The minimum direct gap of crystals of three elements and the search for a wanted value

Among 11 crystals of three elements, we look for one whose minimum direct gap comes to 1.625 eV within 0.070 eV, calculating the minimum direct gap with LDA in VASP for one candidate after another. It should be said that the structures were not relaxed in these calculations but had been relaxed beforehand with HSE06. The table below lists the mean atomic mass, already known, for each of the candidates.

| candidate | structure | mean atomic mass (u) |
|---|---|---|
| SnPb6Te7 | R-3m | 161.1 |
| RhSbS | P2_13 | 85.6 |
| ZnSnO3 | R-3 | 46.4 |
| ScInS2 | P6_3/mmc | 56.0 |
| Ca2PN3 | Cmce | 25.5 |
| CaSnO3 | R-3 | 41.4 |
| MgZnSe2 | I-42d | 61.9 |
| Bi2SO2 | Pnnm | 96.4 |
| YVO4 | I4_1/amd | 34.0 |
| Nb6PbO16 | Amm2 | 44.4 |
| SrBi2O6 | P-31m | 66.8 |

Earlier results for crystals of three elements show that those with a higher mean atomic mass mostly have a smaller minimum direct gap. This guides the choice among the candidates.

The search starts with YVO4, and the result is 2.898 eV.

As the last result is too high, we move to RhSbS, whose mean atomic mass is higher at 85.6 u, and obtain 1.196 eV.

The last two results, read as a straight line, place the target at a mean atomic mass of about 72.6 u. This points to SrBi2O6, the nearest of the remaining candidates at 66.8 u, which gives 1.658 eV.

With this value inside the tolerance, the crystal in question has been found.